To find which of 11 crystals that contain titanium reaches a longitudinal speed of sound of 6.202 km/s (within 0.200 km/s), candidates were run one by one with PBEsol in the unnamed plane-wave code.

From earlier calculations, the mean nearest-neighbour distance of each candidate is:

| candidate | mean nearest-neighbour distance (Å) |
|---|---|
| TiNbSi2Ge2 (F222) | 2.572 |
| TiAlPt2 (P4/mmm) | 2.668 |
| TiMo2 (I4/mmm) | 2.678 |
| Ti2NbCN2 (P3m1) | 2.124 |
| Zr4Ti4Cu3Ag (I4mm) | 2.727 |
| TiTaRuW (F-43m) | 2.707 |
| Ti2V2Si4As3P (I4mm) | 2.515 |
| TiW2CN2 (Cm) | 2.144 |
| TiWSi2Ge2 (F222) | 2.554 |
| TiO2 (Pa-3) | 1.979 |
| HfTi2TaN4 (I-4m2) | 2.142 |

For crystals that contain titanium, earlier results link a larger mean nearest-neighbour distance to a lower longitudinal speed of sound in most cases. The choice of candidates follows that trend. The first candidate is Ti2V2Si4As3P, and its longitudinal speed of sound comes out as 7.540 km/s. With the result too high, the search moves to Zr4Ti4Cu3Ag, whose mean nearest-neighbour distance is 2.727 Å, a larger value. It yields 5.051 km/s. Drawing a straight line through the last two points places the target near a mean nearest-neighbour distance of 2.629 Å. TiAlPt2 (2.668 Å) is nearest among those left and gives 4.901 km/s. Contrary to the trend, TiAlPt2 moves the result away from the target. The search proceeds with mean nearest-neighbour distance as a rough guide only. With the result too low, the search moves to TiWSi2Ge2, whose mean nearest-neighbour distance is 2.554 Å, a smaller value. It yields 6.064 km/s. Target of 6.202 km/s met. This crystal is the one the search was after.